Looking through crystals of four elements for the target minimum direct gap

Which of 9 crystals of four elements reaches a minimum direct gap of 2.0 eV, within 0.1 eV? We compute candidates one by one using HSE06@PBE in GPAW. We take structures that were relaxed beforehand with LDA, not with the method of these calculations.

We already have the mean atomic mass of each candidate, listed here:

| candidate | structure | mean atomic mass (u) |
|---|---|---|
| LaLu2YO6 | P-3m1 | 67.4 |
| Ba2InSbSe5 | Cmc2_1 | 100.7 |
| HfSnPb2O6 | P4/mmm | 80.8 |
| Ba2TaBiO6 | I4/m | 76.1 |
| BaCaPt3O8 | R3m | 68.5 |
| Ca2TaAlO6 | P4/mmm | 38.4 |
| Hf2SiGeO8 | C2/m | 48.8 |
| Na2TaNbO6 | R3 | 41.6 |
| BaCaCl2F2 | P4mm | 47.7 |

Earlier results for crystals of four elements show that those with a higher mean atomic mass mostly have a smaller minimum direct gap. This guides the choice of candidates.

We start with Na2TaNbO6 and get 4.7 eV. The result lies above the target. Next is HfSnPb2O6, whose mean atomic mass is higher (80.8 u), and it yields 3.6 eV. Above target, so a higher mean atomic mass is next: Ba2InSbSe5 (100.7 u) gives 2.0 eV. This is the crystal we want, and the search ends.